This search goes through 10 films with (110) faces that contain phosphorus to find one with an ionisation energy of 5.185 eV, within 0.030 eV. The ionisation energy is calculated with PBEsol in GPAW 26.7.0, one candidate at a time.

Since the mean nearest-neighbour distance of each candidate was calculated earlier, we can list it right away:

```
candidate      crystal structure                     film  mean nearest-neighbour distance (Å)
InP(110)             zinc blende                   16.7 Å                                2.528
Al5As2P3(110)                  –  10 Å, As at the surface                                2.362
ScP(110)               rock salt                    3.7 Å                                2.486
GaP(110)             zinc blende                    7.8 Å                                2.352
ZnGeP2(110)                I-42d                    5.8 Å                                2.300
BP(110)              zinc blende                   19.2 Å                                1.942
CdGeP2(110)                I-42d                    8.1 Å                                2.355
In3As2P(110)              C222_1                    5.7 Å                                2.557
AgAsPI(110)                 Pmm2                    5.5 Å                                2.409
Al5P3N2(110)                   –   10 Å, N at the surface                                2.112
```

Among films with (110) faces that contain phosphorus, those with a larger mean nearest-neighbour distance have mostly shown a lower ionisation energy in earlier results. That rule guides the choice here.

The first candidate is BP(110), and its ionisation energy comes out as 5.474 eV. The value lies above the target. A crystal with a larger mean nearest-neighbour distance is therefore next: ZnGeP2(110), whose mean nearest-neighbour distance is 2.300 Å. It gives 5.396 eV. Because the result is too high, we choose Al5As2P3(110), whose mean nearest-neighbour distance of 2.362 Å is larger. Its result is 5.464 eV. Here Al5As2P3(110) breaks the rule of thumb, since its result lies further from the target. This shows that mean nearest-neighbour distance is not everything, so we keep searching. Because the result is too high, we choose InP(110), whose mean nearest-neighbour distance of 2.528 Å is larger. Its result is 5.179 eV. Here we have found the crystal we wanted, after four runs.